Here is how I found the thickness of a film with (11-20) faces at which Zn2AsBr (R3m) has a minimum direct gap of 0.74 eV, to within 0.10 eV. All runs were done with WC in GPAW 26.7.0. The geometries come from an earlier relaxation with LDA, not from these calculations. The settings open to us are 4, 6.1, 8.1 and 10.1 Å, and no other values can be run.

My starting point was 8.1 Å, and the result there was 1.22 eV. It was too high, and without a second point I had no idea which way to go, so I ran 10.1 Å as well, giving 0.78 eV. Since this lies within the tolerance, the search was complete after two runs.